Selecting a crystal from crystals that contain niobium by its formation energy

The task is to find, among 12 crystals that contain niobium, one with a formation energy of 1.01 eV/atom to within 0.10 eV/atom. I run r2SCAN in the unnamed plane-wave code for one candidate after another. For every candidate, the mean atomic mass is known in advance and given below.

| candidate | mean atomic mass (u) |
|---|---|
| Nb2GeSn (P-6m2) | 94.3 |
| Nb4As3P (P1) | 78.4 |
| Nb3Al3C5 (P6_3/mmc) | 38.2 |
| NbRuCN (R3m) | 55.0 |
| NbFeO4 (P2/c) | 35.5 |
| ScNbO4 (C2/c) | 33.6 |
| Zr2NbCN2 (I4mm) | 52.6 |
| TiTa2Nb2N5 (R3m) | 66.6 |
| LiLaNb2O7 (I-4m2) | 40.3 |
| Zr3NbSi4 (Pmmm) | 59.9 |
| YNbBe2SiGe (P-3m1) | 50.1 |
| MgNbAl2O6 (R32) | 26.7 |

The choice follows what earlier results show for crystals that contain niobium, namely that the formation energy tends to rise with the mean atomic mass.

1. I start with LiLaNb2O7, which gives -3.07 eV/atom.
2. The result is below the target. Next is Nb2GeSn, with a higher mean atomic mass of 94.3 u, which gives 1.03 eV/atom.

With this crystal the search is complete after two runs.